Among 14 crystals that contain molybdenum, one is sought with a maximum zone-centre phonon frequency without LO shift of 468 cm⁻¹, within 6 cm⁻¹. Since each maximum zone-centre phonon frequency without LO shift must be calculated with PET-OMAD-S+D3(BJ) in UPET, the candidates are taken one by one. Earlier calculations give the bulk modulus for each candidate, as shown below.

| candidate | structure | bulk modulus (GPa) |
|---|---|---|
| W2MoTeS5 | Cm | 75 |
| W2MoSi6 | C222 | 228 |
| WMoO4 | Cm | 102 |
| Mo4TeSe3S4 | P3m1 | 75 |
| WMo3S8 | Pmm2 | 82 |
| WMo3S8 | P-6m2 | 82 |
| WMo2Se4S2 | Cm | 74 |
| MoTeSe | Pmma | 68 |
| Mo4TeSe4S3 | Cm | 72 |
| W2Mo2TeSe7 | Pm | 72 |
| WMo2Si6 | C222 | 223 |
| WMoSe2S2 | Pm | 76 |
| WMoTe2S2 | P-6m2 | 78 |
| WMoTeSe3 | Pmn2_1 | 70 |

For crystals that contain molybdenum, earlier results indicate that a higher bulk modulus mostly goes with a higher maximum zone-centre phonon frequency without LO shift, and the choice of candidates is guided by this.

The calculation for Mo4TeSe4S3, the first candidate, yields 432 cm⁻¹. The value is below the target, which points to a higher bulk modulus. Accordingly, WMoO4 (bulk modulus 102 GPa) is calculated and gives 698 cm⁻¹. According to a straight line through the last two points, the target lies at a bulk modulus of about 76 GPa. The remaining candidate closest to this is WMoSe2S2 (76 GPa), giving 432 cm⁻¹. Since the value lies below the target, WMo3S8 (Pmm2) follows, with its higher bulk modulus of 82 GPa. It yields 469 cm⁻¹. Since this is within the tolerance, this crystal is the one that was looked for.